The aim is to determine the biaxial strain in the (001) plane for which GaAlN2 (Cm) attains a volume per atom of 10.560 Å³, within a tolerance of 0.020 Å³. The calculations are carried out in VASP with r2SCAN. Calculations are available only at the following settings: -2.4, -1.6, -0.8 and 0 %.

A first calculation at 0 % returns 10.908 Å³. So far the result is too high. It is known that stretching a crystal usually gives it more volume. The search therefore moves to −1.6 %, which yields 10.679 Å³. From the last two runs, a linear estimate puts the target at about −2.43 %. Of the settings available, −2.4 % lies closest, and there the result is 10.565 Å³. The result is within the tolerance, so no further run is needed. In total, three runs were made.

The following table records every run discussed here, in the sequence of execution.

```json
[
  {"strain (%)": 0, "volume per atom (Å³)": 10.908},
  {"strain (%)": -1.6, "volume per atom (Å³)": 10.679},
  {"strain (%)": -2.4, "volume per atom (Å³)": 10.565}
]
```